Which biaxial strain in the (0001) plane gives LiPb2BiO6 (R3) the required density

PBEsol calculations in VASP 6.6.1 locate the biaxial strain in the (0001) plane that gives LiPb2BiO6 (R3) a density of 8.729 g/cm³, within 0.007 g/cm³. We can run calculations only at -1.5, -1, -0.5 and 0 %.

Starting at 0 %, the result is 8.636 g/cm³. The current result is too low, and stretching a crystal usually lowers its density. The search therefore tries -0.5 % next and obtains 8.684 g/cm³.

From the last two runs, a linear estimate gives about -0.97 %. The closest setting is -1 %, and it gives 8.732 g/cm³. The result lies within the tolerance, which ends the search after three runs.